### The effective electron mass of crystals that contain indium and the search for a given value

Which of 10 crystals that contain indium has an effective electron mass of 0.044 mₑ, within 0.010 mₑ? To find out, I calculated the effective electron mass of the candidates one at a time with PBEsol in VASP. From earlier calculations, the minimum direct gap of every candidate is already known. The values are as follows.

\begin{tabular}{lr}
\hline
candidate & minimum direct gap (eV) \\
\hline
AlGaIn3As3P2 (Cm) & 0.40 \\
ZnIn2S4 (spinel) & 1.40 \\
Sc3GaIn4N8 (P3m1) & 0.85 \\
Y2ScInN4 (P2/m) & 0.71 \\
AlIn2AsP2 (Imm2) & 0.99 \\
KInP2S7 (C2) & 2.08 \\
InPO4 (I4\_1/amd) & 3.10 \\
AlInCdO4 (R3m) & 1.09 \\
YInN2 (R3m) & 0.83 \\
Sc5GaInN7 (Cm) & 1.09 \\
\hline
\end{tabular}

Among crystals that contain indium, a larger minimum direct gap has mostly gone together with a larger effective electron mass in earlier results, and this guided the search.

Starting with AlInCdO4, I obtained an effective electron mass of 0.214 mₑ.

Since this exceeds the target, I turned to a crystal with a smaller minimum direct gap, namely Y2ScInN4 (0.71 eV), and obtained 0.262 mₑ.

The value for Y2ScInN4 departed from the target rather than approaching it. The minimum direct gap therefore cannot be all that matters, but the search continued. As the value was too high, I moved to AlGaIn3As3P2, whose minimum direct gap of 0.40 eV is smaller. It gave 0.041 mₑ.

That result identifies the crystal I was looking for, and no further candidates were examined.